Among 14 crystals with the rock-salt structure, one is sought whose lattice parameter a equals 5.26 Å within 0.07 Å. The candidates are calculated one after the other with SCAN in VASP 6.6.1.

The mean atomic mass is known for every candidate and is given in the following table.

```
candidate  mean atomic mass (u)
CdSe                       95.7
RbCl                       60.5
BaTe                      132.5
MgS                        28.2
NbP                        61.9
AlP                        29.0
LiCl                       21.2
CaTe                       83.8
ZrC                        51.6
LaSe                      108.9
ZnSe                       72.2
NaF                        21.0
LaN                        76.5
ZrSi                       59.7
```

Earlier results for crystals with the rock-salt structure show that those with a higher mean atomic mass mostly have a larger lattice parameter a. This guides the choice of candidates.

The search begins with LaSe. Its lattice parameter a is calculated to be 6.10 Å.

As the value exceeds the target, the next candidate should have a lower mean atomic mass. This is ZnSe, at 72.2 u, which gives 5.31 Å.

As this agrees with the target value of 5.26 Å within the tolerance, this crystal is the one sought.